# Which of the films that contain lithium has the surface energy we want?

Among 10 films that contain lithium, which one has a surface energy of 0.323 J/m², within 0.080 J/m²? I find out with r2SCAN calculations in the unnamed code, one crystal at a time.

The table below lists the mean nearest-neighbour distance of each candidate, taken from earlier calculations.

```
candidate         crystal structure    film  mean nearest-neighbour distance (Å)
Li2NbBiO6(11-20)                R-3   7.9 Å                                1.933
Li2Se(111)             antifluorite  17.4 Å                                2.572
Li2GeO3(100)                 Cmc2_1   9.7 Å                                1.788
LiTaO3(11-20)                   R3c  10.4 Å                                1.889
LiNbO2(11-20)              P6_3/mmc   4.3 Å                                1.934
Li2SnF6(10-10)                P-31m   8.7 Å                                1.941
LiC6(10-10)                  P6/mmm  11.2 Å                                1.508
Li2S(110)              antifluorite   4.0 Å                                2.369
LiCu2F5(001)                   Cmcm   4.9 Å                                1.870
Li3Al2GaO6(010)                C2/m   8.5 Å                                1.881
```

Earlier results for films that contain lithium show that those with a larger mean nearest-neighbour distance mostly have a lower surface energy. I use this to choose the next candidate. Starting with Li2S(110), I find 0.542 J/m². I need a lower value, so I go to a crystal with a larger mean nearest-neighbour distance. For Li2Se(111), with 2.572 Å, I get 0.337 J/m². This is the crystal I was after, which ends the search.